The task is to find the biaxial strain in the (100) plane at which Li2CO3 (C2/c) has a volume per atom of 9.716 Å³, to within 0.020 Å³. Calculations with PBE+D4, performed in CP2K 2026.2, provide the answer. Only the settings -2.25, -1.5, -0.75 and 0 % can be used in the calculations.

We begin at 0 % and obtain 10.030 Å³. It is known that stretching a crystal usually gives it more volume. With the present value too high, the search therefore continues with −1.5 %, and the result is 9.833 Å³. A straight line through the last two runs reaches the target at about −2.39 %. The nearest available setting is −2.25 %, which gives 9.729 Å³. This agrees with the target of 9.716 Å³ within the tolerance, which concludes the search after three runs.